At which pressure does the mean nearest-neighbour distance of ZrO2 (fluorite) reach 2.180 Å, within 0.002 Å? This is determined by calculations with PBE in ABINIT 10.8.3. No settings other than 0, 4, 8, 12 and 16 GPa were considered in the calculations.

At 0 GPa, the first run yields 2.215 Å.

The next run used 8 GPa, which gave 2.191 Å. This setting was chosen on the side indicated by physics, since pressure usually brings the atoms closer together and the preceding value was too high.

The target is estimated at about 11.7 GPa by a straight line through the two latest runs. The nearest setting that can be used is 12 GPa, and it gives 2.181 Å.

The target 2.180 Å is thereby reached within the tolerance, and no further runs were made.